### Selecting among point defects in crystals that contain tungsten by change in volume per atom

The question to be answered is which of 10 point defects in crystals that contain tungsten has a change in volume per atom of 0.853 %, within 0.050 %. The change in volume per atom is calculated for one candidate at a time with r2SCAN+D3(BJ) in VASP.

For each candidate, the distance to the site's neighbours has been calculated previously. These values are collected in the table.

| candidate | crystal structure | defect | mean distance to neighbours (Å) |
|---|---|---|---|
| WMoTeS3 | P3m1 | In-doped, cell of 24 atoms | 2.5682 |
| W3MoTe8 | Pmm2 | Bi-doped, cell of 24 atoms | 2.8603 |
| W2SeS3 | Pmm2 | Cr-doped, cell of 24 atoms | 2.3401 |
| TaWSeS3 | P3m1 | P-doped, cell of 36 atoms | 2.4114 |
| NbWMo2Se8 | Pmm2 | As-doped, cell of 24 atoms | 2.5518 |
| TaWSe2S2 | P3m1 | 12.5% P | 2.4086 |
| NbWSe3S | P3m1 | Mo-doped, cell of 24 atoms | 2.5398 |
| W4Te5S3 | Pm | 12.5% Ta | 2.7360 |
| W3MoS8 | P-6m2 | 16.7% Ta | 2.4373 |
| Ta2WMoS8 | Pmm2 | 12.5% Cl | 2.5085 |

Among point defects in crystals that contain tungsten, a larger distance to the site's neighbours has mostly been found to go with a larger change in volume per atom. The choice of candidates is guided accordingly. P-doped TaWSeS3 is calculated first. The result is -0.293 %. Since the result falls short of the target, the next candidate should have a larger distance to the site's neighbours. In-doped WMoTeS3 is chosen (2.5682 Å), and 3.412 % is obtained. Drawing a straight line through the two most recent results places the target near a distance to the site's neighbours of 2.4599 Å. The candidate closest to this is W3MoS8 with 16.7% Ta (2.4373 Å), which yields 0.870 %. This crystal meets the target within the tolerance, and no further candidates are examined after three runs.